### Finding the right biaxial strain in its plane for a chosen film height in ScBiTe2S (single layer)

We look for the biaxial strain in its plane that gives ScBiTe2S (single layer) a film height of 6.82 Å, within 0.01 Å. Each run is a MACE-MPA-0 calculation in MACE 0.3.16. Runs were possible at a fixed set of settings only. These were 0, +1, +2 and +3 %.

The first run is at +3 %. It gives 6.58 Å. With +2 %, the value is 6.66 Å. This setting comes next because the first run, at one end of the range, gave a value that was too low. Only one side was left to try. Fitting a straight line to the last two runs gives about 0.0 %. So the next run is at 0 %. It gives 6.82 Å. That meets the target of 6.82 Å, so the search is over.